Which of 11 crystals of three elements has a density of 3.811 g/cm³, within 0.300 g/cm³? The density is calculated with PBE in the unnamed plane-wave code, one candidate at a time.

For all candidates the mean atomic mass is known and listed below.

| candidate | structure | mean atomic mass (u) |
|---|---|---|
| ZrHf3O8 | Pmm2 | 63 |
| La4BiSb | Cmmm | 148 |
| YGa2N3 | P3m1 | 45 |
| Cs2PtCl6 | Fm-3m | 75 |
| CaMgGe | half-Heusler | 46 |
| GaBP2 | R3m | 36 |
| ZrHf3O8 | P4/mmm | 63 |
| MgSiN2 | R3m | 20 |
| Zn2TeSe | P3m1 | 84 |
| Mn2PdIr | P4/mmm | 102 |
| SiGe2Pb | Pmn2_1 | 95 |

For crystals of three elements, earlier results link a higher mean atomic mass to a higher density in most cases. The choice follows this rule.

First candidate: Mn2PdIr. Its density comes out as 12.024 g/cm³.

Too high. Next is a crystal with a lower mean atomic mass: MgSiN2, at 20 u. It gives 3.013 g/cm³.

Following a linear estimate, the target should lie at a mean atomic mass of about 27 u. No remaining crystal is closer to this than GaBP2, at 36 u. Its result is 3.673 g/cm³.

This meets the target within the tolerance, so the search ends here with this crystal.